Which biaxial strain in the (001) plane gives ZnAl2O4 (spinel) a density of 4.38 g/cm³, within 0.01 g/cm³? Calculations with SevenNet-0 in SevenNet 0.13.0 will tell us. Our options for the calculation are -2.4, -1.2, 0, +1.2 and +2.4 %. Any answer has to be one of these.

Starting with 0 %, the result is 4.45 g/cm³. We are too high at this point. The physics helps here: stretching a crystal usually lowers its density. So we move to +2.4 %, and that gives 4.36 g/cm³. Somewhere between 0 % and +2.4 % the target must be crossed, so we take +1.2 % and get 4.41 g/cm³. Neither +1.2 % nor +2.4 % gets within the tolerance, even though 4.38 g/cm³ lies between their results and they are neighbouring settings. So no setting fits. +2.4 % is the nearer one at 4.36 g/cm³, and a straight-line estimate gives about +1.9 %.